Here we search for the strain along [11-20] under uniaxial stress that gives InSe (P-6m2) a volume per atom of 29.686 Å³, within 0.009 Å³, using r2SCAN+D3(BJ) in the unnamed plane-wave code. The choice is limited to 0, +0.5, +1 and +1.5 %, the only settings at which runs can be made.

We start at 0 % and get 29.562 Å³. Because stretching a crystal usually gives it more volume, a value that is too low points to +0.5 %. That run gives 29.626 Å³.

A straight line through the last two runs reaches the target at about +0.97 %. The nearest available setting is +1 %, which gives 29.688 Å³. That is close enough to 29.686 Å³, so we stop.